Aim: find the strain along [0001] under uniaxial stress at which GaAlAs2 (R3m) has a minimum direct gap of 1.522 eV, within 0.020 eV. The runs use HSE03 in VASP 6.6.1. Before these calculations, all structures were relaxed with LDA. The set-up allows -2.25, -1.5, -0.75 and 0 % only, so any answer has to come from one of these.

The first run, at -0.75 %, gives 1.643 eV. Too high so far. A second run at -2.25 % is needed to see which way to move. Result: 1.466 eV. The last two runs, joined by a straight line, point to roughly -1.78 %. Running at -1.5 %, the nearest available, gives 1.558 eV. Closing this one unmatched. -1.5 % is the closest result (1.558 eV), but like its neighbour it sits outside the tolerance. Since 1.522 eV lies between the results for -2.25 % and -1.5 %, a straight-line estimate puts it at about -1.79 %.